At which share of Hf replaced by Zr does the lattice parameter a of SrHfO3 (I4/mcm) reach 5.8358 Å, within 0.0030 Å? We answer this with SevenNet-0 calculations in SevenNet. We can only run the calculations at 0, 25, 50, 75 and 100 %.

We start at 50 %. The result is 5.8079 Å.

That is too low. We need a second point to see the trend and choose 0 %. The result is 5.7814 Å.

The last step went the wrong way. We go to the other side, to 75 %, and get 5.8219 Å.

Right direction, but too short. We continue to 100 % and get 5.8361 Å.

This lies within the tolerance of the target. The search took four runs.

Exactly 5.8358 Å would need about 99.5 %, by interpolation between runs.